The target for BP (zinc blende) is a minimum direct gap of 3.27 eV, within 0.03 eV. The setting to find is the biaxial strain in the (111) plane, and WC calculations in GPAW 26.7.0 are used for it. The structures come from an earlier relaxation with r2SCAN. Only a fixed set of settings can be run here: -3.6, -2.4, -1.2 and 0 %.

Run one is at 0 % and yields 3.45 eV. Too high on the first run, at the edge of the range. Only one direction is left to search. With -1.2 %, the result is 3.27 eV. Good enough. The search is finished.